## Finding the pressure that gives Sr2HfPbO6 (Fm-3m) the wanted band gap

Using PBEsol in VASP, I vary the pressure until the band gap of Sr2HfPbO6 (Fm-3m) is 2.826 eV to within 0.020 eV. I can only run the calculations at 0, 1.5, 3 and 4.5 GPa.

At 0 GPa the result is 2.596 eV.

My starting point was already at the end of the range, and the result there was too low. That leaves only one direction to go, so the next run was 3 GPa, which gave 2.814 eV. Close enough to 2.826 eV. Search done.